**Target in-plane stress for Li2FeTe2 (P-4m2): a search over the biaxial strain in the (001) plane**

This section describes how I searched for the biaxial strain in the (001) plane at which the in-plane stress of Li2FeTe2 (P-4m2) equals −0.22 GPa within 0.04 GPa, with calculations at the PBE level in Quantum ESPRESSO. Only -1, -0.5, +0.5 and +1 % can be used as settings.

At −1 %, the first calculation yields −0.44 GPa. At this point the result was too low. It is known that more stretching needs more tensile stress, so the next run used −0.5 % and gave −0.22 GPa. That is close enough to the target of −0.22 GPa, and no further runs were needed.